### Adjusting biaxial strain in the (100) plane to set the strain normal to the plane of ZrHfO4 (P2_1)

The aim was a strain normal to the plane of −1.168 % for ZrHfO4 (P2_1), with a tolerance of 0.100 %, reached by varying the biaxial strain in the (100) plane. All runs were done in VASP at the PBE level. Runs were available for -1.6, -0.8, +0.8 and +1.6 %, and only for these.

The first run, at +0.8 %, gave −0.586 %.

The result up to this point was too high, and a crystal that is stretched in a plane usually gets thinner across it. The search accordingly moved to +1.6 %, where the value was −1.155 %.

That met the target: at +1.6 %, the result was −1.155 %, after two runs in all.